The target is a minimum direct gap of 0.8 eV, within 0.2 eV. There are 17 crystals that contain nitrogen to choose from. Candidates are calculated one by one, using revPBE in GPAW 26.7.0. Before these calculations, the structures were relaxed. The method for that step was PBEsol.

The table lists the mean atomic mass of each candidate. These values are already known.

```
candidate	mean atomic mass (u)
Sb3N5 (Cmcm)	54.4
AlInBN3 (Cm)	32.4
AlGa4InN6 (P3m1)	42.1
Si5CN8 (I-4)	18.9
Si3Ge3N8 (C2)	29.6
ScInN2 (P-4m2)	46.9
Al4GaIn7N12 (P3m1)	47.9
YScGaN3 (Imm2)	40.9
B2PN (Cm)	16.7
Si5GeN8 (Pm)	23.2
YScAl2N4 (P4/mmm)	30.5
Al4GaInN6 (Cm)	31.4
ScInN2 (P4/mmm)	46.9
YSc2InN4 (P2/m)	43.7
Si3N4 (Fd-3m)	20.0
Si2N2O (Cmc2_1)	20.0
ZrGePb2N4 (Cm)	79.3
```

Earlier results cover crystals that contain nitrogen. In them, the minimum direct gap is mostly smaller where the mean atomic mass is higher. This helps decide which candidate to try.

The first calculation is for YScGaN3. It gives a minimum direct gap of 1.7 eV. The value is too high. The next crystal, Sb3N5, has a higher mean atomic mass: 54.4 u. It gives 0.4 eV. Use a straight line through the two latest results. It suggests a mean atomic mass of about 50.2 u. The nearest candidate left is Al4GaIn7N12, at 47.9 u. It gives 0.5 eV. That is too low. So the next crystal should have a lower mean atomic mass. The choice is YSc2InN4, with a mean atomic mass of 43.7 u. It gives 0.8 eV. This is the crystal we were looking for.